To identify a crystal with a Young's modulus of 234.93 GPa (tolerance 5.00 GPa) among 11 crystals that contain lanthanum, candidates were calculated sequentially with MACE-MPA-0 in MACE. Values of formation energy for each candidate, from earlier calculations, are listed below.

| candidate | structure | formation energy (eV/atom) |
|---|---|---|
| LaCu3S3 | R-3 | −0.89 |
| La3Au3As4 | I-43d | −0.93 |
| La2AgIrSb2 | R3m | −0.77 |
| LaGa2FePt | I-4m2 | −0.60 |
| NaLiLa2Sn4O12 | Pm | −2.28 |
| NaLaRu2O6 | P4/mmm | −1.80 |
| LaYAl2O6 | P-3m1 | −3.29 |
| LaYSiGeO7 | P1 | −3.07 |
| KLaHf2O6 | Fm-3m | −3.37 |
| LaYSe3 | P3m1 | −1.86 |
| LaScCO | R3m | −1.67 |

The selection uses a trend from earlier results for crystals that contain lanthanum: where the formation energy is higher, the Young's modulus is mostly lower.

The first candidate is LaYSiGeO7. Its Young's modulus comes out as 104.79 GPa. Below target. Next is KLaHf2O6, with a lower formation energy (−3.37 eV/atom). Result: 233.50 GPa. The result matches the target, which identifies this crystal as the one sought and ends the search.